Among 12 crystals of the Cu3Au type that contain palladium, we look for one whose formation energy equals -0.26 eV/atom, within 0.02 eV/atom, calculating one candidate after another with PET-OMat-S in UPET.

The table below collects the mean nearest-neighbour distance of the candidates from earlier calculations.

| candidate | mean nearest-neighbour distance (Å) |
|---|---|
| CoPd3 | 2.731 |
| Cu3Pd | 2.623 |
| Au3Pd | 2.898 |
| FePd3 | 2.749 |
| Fe3Pd | 2.634 |
| MnPd3 | 2.772 |
| Pd3Sn | 2.856 |
| LiPd3 | 2.741 |
| Pd3Pt | 2.788 |
| Ag3Pd | 2.892 |
| LaPd3 | 2.991 |
| Co3Pd | 2.578 |

The choice follows a trend in earlier results for crystals of the Cu3Au type that contain palladium: where the mean nearest-neighbour distance is larger, the formation energy is mostly lower. The search begins with Co3Pd. Its formation energy comes out at 0.06 eV/atom. The result lies above the target. We move to a larger mean nearest-neighbour distance and take LiPd3 (2.741 Å), which yields -0.28 eV/atom. With this result, the crystal matches the target, and the search finishes.